Search among crystals that contain oxygen by band gap

A band gap of 3.64 eV, within 0.10 eV, is the target for a search among 13 crystals that contain oxygen. Each candidate is calculated in turn with HSE06@PBE in GPAW. The calculations were performed on structures relaxed in advance with PBEsol.

For every candidate, the mean atomic mass is available in advance, as listed here.

| candidate | structure | mean atomic mass (u) |
|---|---|---|
| BaCO3 | C2/m | 39 |
| Y2TaNbO8 | C222 | 48 |
| BaZrSn2O7 | Imma | 53 |
| WSnO4 | Pnna | 61 |
| LaYTa2O8 | C2 | 60 |
| BaZr2SnO6 | P4/mmm | 53 |
| HfSnPb2O6 | P4/mmm | 81 |
| InOF | Fddd | 50 |
| HfIn2SiO7 | Cm | 50 |
| Ca2LaNbO6 | Fm-3m | 41 |
| Rb3NbO8 | I-42m | 40 |
| Y2Al3GaIn2O12 | R3 | 38 |
| Zr3GeO8 | P-43m | 40 |

Among crystals that contain oxygen, a higher mean atomic mass has mostly gone with a smaller band gap in earlier results. The choice of candidate is guided by this.

Calculation of the first candidate, BaZrSn2O7, yields 3.93 eV. A higher mean atomic mass is sought because the last value is too high. The candidate LaYTa2O8 (60 u) is taken and gives 5.86 eV. For LaYTa2O8, the result departs from the target, against the expected tendency. This shows that more than the mean atomic mass is involved. The search proceeds. As the last value lies above the target, HfSnPb2O6, with a higher mean atomic mass of 81 u, follows. It yields 3.62 eV. The target of 3.64 eV is met, so this is the crystal that was looked for.